The search concerns K4BrCl3 (Pmmm): which biaxial strain in the (010) plane gives a density of 2.866 g/cm³, within 0.008 g/cm³? It is carried out with LDA in VASP. Runs can be performed at the following settings only: -2.4, -1.2, 0, +1.2 and +2.4 %.

At 0 %, the first result is 2.824 g/cm³. So far the result is too low. It is known that stretching a crystal usually lowers its density. The next setting was therefore −2.4 %, which gave 2.909 g/cm³. A linear estimate from the last two runs puts the target near −1.2 %. The closest setting available is −1.2 %, which gives 2.865 g/cm³. With this, the target of 2.866 g/cm³ is matched within the tolerance. The search ends here.